At which strain along [010] under uniaxial stress does the density of RuSe2 (Pnnm) reach 7.98 g/cm³, within 0.01 g/cm³? PBEsol calculations in VASP answer this. Runs are possible at -2.4, -1.6, -0.8 and 0 %, and at no other setting.

We start at −1.6 % and obtain 8.05 g/cm³. We know that stretching a crystal usually lowers its density. With the current value too high, this points to −0.8 %, which yields 8.02 g/cm³.

A straight line through the last two runs reaches the target at about +0.27 %. The nearest available setting, 0 %, gives 7.98 g/cm³. The result meets the target 7.98 g/cm³ within the tolerance, and we stop here after three runs.